To find a crystal with a density of 5.43 g/cm³, within 0.20 g/cm³, among 11 crystals of four elements, we calculate the density of the candidates one by one, with PET-MAD-S 1.6 in UPET.

For every candidate we already have the mean atomic mass, and the table gives it.

| candidate | mean atomic mass (u) |
|---|---|
| Tl2CuAgTe4 (I-4) | 136.3 |
| Ba2Ag2CS (P-6m2) | 89.1 |
| Li2MoGeS6 (R-3) | 37.5 |
| Na2ScAuF6 (Fm-3m) | 40.2 |
| Be4CdSe4S (Imm2) | 49.6 |
| CdHg3Te3Se (R3m) | 147.0 |
| Si4GePb2C5 (Pm) | 55.0 |
| Al3GaSbAs3 (Pm) | 62.1 |
| Ge2SnPb5C4 (P3m1) | 112.3 |
| TaNb3Si3Ge (Pm) | 77.1 |
| Rb2SrZnF6 (P4/mmm) | 43.8 |

Among crystals of four elements, a higher mean atomic mass has mostly gone with a higher density in earlier results. We use this to decide which candidate to try.

1. Our first choice is Li2MoGeS6. The result is 3.53 g/cm³.
2. The value falls short, so we go to TaNb3Si3Ge, whose mean atomic mass of 77.1 u is higher. We obtain 7.83 g/cm³.
3. The straight line through the two most recent results meets the target at a mean atomic mass near 55.0 u. So Si4GePb2C5 is next, at 55.0 u, and it gives 6.35 g/cm³.
4. Treating the last two results as lying on a straight line, we expect the target near a mean atomic mass of 41.3 u. We take Na2ScAuF6, whose mean atomic mass of 40.2 u is closest, and get 3.92 g/cm³.
5. If we draw a straight line through the last two results, the target falls at a mean atomic mass of roughly 49.4 u. The closest candidate left is Be4CdSe4S, at 49.6 u, which yields 4.43 g/cm³.

Here the search comes to an end, and without a result. What the computations and the guiding rule tell us is that the mean atomic mass of the wanted crystal lies between 49.6 u and 55.0 u. None of the candidates still untried sits in that range. For reference, the closest we got was 6.35 g/cm³, for Si4GePb2C5, across five runs in total.